**Matching a required maximum zone-centre phonon frequency without LO shift within crystals of space group P4/nmm**

The question is which of 9 crystals of space group P4/nmm has a maximum zone-centre phonon frequency without LO shift of 344.60 cm⁻¹, within 10.00 cm⁻¹. I calculate the maximum zone-centre phonon frequency without LO shift with r2SCAN in VASP 6.6.1, one candidate at a time.

For each candidate, the mean nearest-neighbour distance is known from earlier calculations:

| candidate | mean nearest-neighbour distance (Å) |
|---|---|
| NbSiAs | 2.61 |
| BaCdAsF | 2.72 |
| HfAg | 2.88 |
| NbSiBi | 2.74 |
| ZrAg | 2.91 |
| RbCdSb | 3.22 |
| TaMoN | 2.20 |
| BaCdSbF | 2.81 |
| Mg2Ge | 2.70 |

Earlier results for crystals of space group P4/nmm show that those with a larger mean nearest-neighbour distance mostly have a lower maximum zone-centre phonon frequency without LO shift. This relation guides the choice among the candidates. I began with TaMoN. Its maximum zone-centre phonon frequency without LO shift comes out as 590.75 cm⁻¹. That is too high, so the next candidate should have a larger mean nearest-neighbour distance. I chose Mg2Ge, whose mean nearest-neighbour distance is 2.70 Å. It gives 316.59 cm⁻¹. From the last two runs, a straight line reaches the target at a mean nearest-neighbour distance of about 2.65 Å. I took NbSiAs (2.61 Å), the nearest one left, and got 413.24 cm⁻¹. Search status: ended without a candidate. The guiding rule, applied to the results so far, places the wanted mean nearest-neighbour distance between 2.61 Å and 2.70 Å. None of the candidates I have not yet tried lies in that window. For reference, the closest value I obtained was 316.59 cm⁻¹, for Mg2Ge.